**Hf5Ga3 (P6_3/mcm): biaxial strain in the (0001) plane required for a given volume per atom**

At which biaxial strain in the (0001) plane does the volume per atom of Hf5Ga3 (P6_3/mcm) come to 18.725 Å³, within 0.060 Å³? This is determined by calculations with r2SCAN in VASP. The available settings are limited to -2.4, -1.2, 0, +1.2 and +2.4 %, and no runs are possible in between.

Starting at 0 %, the result is 19.376 Å³. The result so far is too high, and stretching a crystal usually gives it more volume. On that basis the search continues with -2.4 %, which returns 18.731 Å³. The search ends here, since the result is close enough to the target. Total: two runs.